A search of crystals of space group R-3 for a specified lattice parameter a

We screen 8 crystals of space group R-3 for a lattice parameter a of 4.708 Å, allowing 0.020 Å, with sequential r2SCAN-L calculations in VASP.

The following table gives the known mean atomic mass of each candidate.

```
candidate	mean atomic mass (u)
RbAlC2O6	23.25
ZnSnO3	46.42
ZnGeO3	37.20
ZnSiO3	28.29
CsAlC2O6	27.99
KAlC2O6	18.61
LiAlC2O6	15.39
Ba2LaTaO6	69.05
```

For crystals of space group R-3, a higher mean atomic mass mostly goes with a larger lattice parameter a in earlier results. We use this trend to choose the next candidate.

ZnSiO3 comes first, with a calculated lattice parameter a of 4.767 Å.

The result lies above the target, which points to CsAlC2O6 with its lower mean atomic mass of 27.99 u. It yields 4.731 Å.

To bring the value down, we move to RbAlC2O6, which has a lower mean atomic mass (23.25 u). Its result is 4.724 Å.

The value matches the target of 4.708 Å within the tolerance, so this crystal ends the search after three runs.